I tried to determine the biaxial strain in the (11-20) plane at which CoAg (WC type) reaches a Fermi velocity of 2.91 ×10⁵ m/s, allowing a deviation of 0.01 ×10⁵ m/s. All runs were done with PBEsol in VASP. Only -3, -2, -1 and 0 % could be used as settings in my runs.

I started at -3 % and got 2.84 ×10⁵ m/s. I began with the extreme setting, but the value it gave was too low. All remaining settings lay on one side of it. With -1 % I obtained 2.94 ×10⁵ m/s. A linear estimate from the last two runs put the target at about -1.6 %. I could not use that value exactly, so I ran -2 % instead and obtained 2.90 ×10⁵ m/s. Because this result is within the tolerance of the target, I did not need any further runs.